The task is to find which of 8 crystals of space group P-43m that contain phosphorus has a mean nearest-neighbour distance of 2.502 Å, within 0.020 Å. The mean nearest-neighbour distance is calculated for one candidate at a time with SCAN in GPAW 26.7.0. The following table lists the candidates with their mean atomic masses, which are known beforehand.

```
candidate   mean atomic mass (u)
Al3InP4                     40.0
Ga3InP4                     56.0
Al3GaP4                     34.3
AlB3P4                      22.9
InB3P4                      33.9
Li4Zn4AsP3                  38.1
Li4Zn4As3P                  45.4
AlGa3P4                     45.0
```

Earlier results show that mean nearest-neighbour distances of crystals of space group P-43m that contain phosphorus mostly rise with their mean atomic masses. The choice of candidates follows this.

1. The first candidate is Al3GaP4. Its mean nearest-neighbour distance comes out as 2.368 Å.
2. The result falls short of the target. The next candidate has a higher mean atomic mass: Al3InP4 (40.0 u), which gives 2.395 Å.
3. Too low. Moving to a higher mean atomic mass, the next run is Li4Zn4As3P (mean atomic mass 45.4 u), with a result of 2.507 Å.

The crystal therefore matches the target, and no further candidates are needed.